Aim: find the biaxial strain in the (110) plane at which Ba2ZrSnO6 (P4/mmm) has a mean nearest-neighbour distance of 2.2099 Å, within 0.0020 Å, using PBEsol in ABINIT 10.8.3. Runs are possible only at -2.4, -1.2, 0, +1.2 and +2.4 %.

Starting at +1.2 % gives 2.2515 Å.
The value so far is too high. Since stretching a crystal usually moves its atoms apart, the next run uses 0 %, which gives 2.2451 Å.
Still short of the target, the search goes further to −1.2 %: 2.2281 Å.
From the last two runs, a straight line points to about −2.5 %. Running at the nearest setting, −2.4 %, gives 2.2093 Å.
That is close enough to the target of 2.2099 Å, and the search stops after four runs.